This search goes through 10 crystals with the Heusler structure for a Fermi velocity of 8.5 ×10⁵ m/s, within 0.3 ×10⁵ m/s. r2SCAN+rVV10 calculations in VASP treat one candidate at a time. All geometries come from an earlier relaxation with PBEsol.

Candidates with their known mean atomic mass:

| candidate | mean atomic mass (u) |
|---|---|
| ZnCo2Ge | 63.97 |
| YbInAu2 | 170.45 |
| TaNbMo2 | 116.44 |
| ZrNi2Sn | 81.83 |
| ZnCo2As | 64.54 |
| LaInAu2 | 161.92 |
| LaCeMg2 | 81.91 |
| MnCo2Sb | 73.64 |
| Ga2IrRu | 108.18 |
| ZnCo2C | 48.81 |

The choice is guided by earlier results for crystals with the Heusler structure: where the mean atomic mass is higher, the Fermi velocity is mostly higher as well.

The search starts with ZnCo2Ge, which gives 2.6 ×10⁵ m/s.

The result falls short of the target, so a crystal with a higher mean atomic mass follows. TaNbMo2, with 116.44 u, gives 8.3 ×10⁵ m/s.

The result lies within the tolerance, so this is the crystal being sought.